To find the biaxial strain in the (0001) plane at which Ti3WC4 (R-3m) has an in-plane stress of 4.855 GPa (within 1.000 GPa), calculations were run with PET-OMat-S using UPET. The data set contains runs for -2, -1, +1 and +2 %, and for no other settings.

The search starts at −2 %, where the result is −11.735 GPa. We know that more stretching needs more tensile stress. With the value so far too low, the next run is placed at +1 %. It gives 5.464 GPa. That lies close enough to the target of 4.855 GPa, so no further runs are needed.